Which share of In replaced by Ga brings the elastic constant C11 of ScIn3O6 (R3) to 324.9 GPa, within 3.0 GPa? PBE calculations in Quantum ESPRESSO 7.5 give the answer. We can run at 0, 33.3, 66.7 and 100 % only.

At 0 %, the first run gives 267.2 GPa. The opening run took the outermost setting and fell short of the target. This leaves a single direction open. Moving to 66.7 % gives 299.3 GPa. Still short of the target, the search goes further to 100 %: 326.8 GPa. With this result inside the tolerance, the search is complete.